**The pressure at which K2ZrMoO6 (P4/mmm) reaches a chosen density**

The density of K2ZrMoO6 (P4/mmm) depends on the pressure, and the task is to find the setting at which it equals 4.578 g/cm³ within 0.010 g/cm³. All calculations use PBE in VASP. It should be kept in mind that the runs are restricted to the settings 0, 2, 4, 6 and 8 GPa.

The first calculation, at 0 GPa, gives 4.411 g/cm³.

So far the value is too low. Since pressure raises the density, the next setting should lie on the side that corrects this, and 2 GPa was chosen. It gave 4.471 g/cm³.

A linear estimate from the last two points puts the target at roughly 5.6 GPa. The next run is therefore made at 6 GPa, the nearest available setting, and gives 4.581 g/cm³.

This result lies close enough to the target, so no further runs are needed.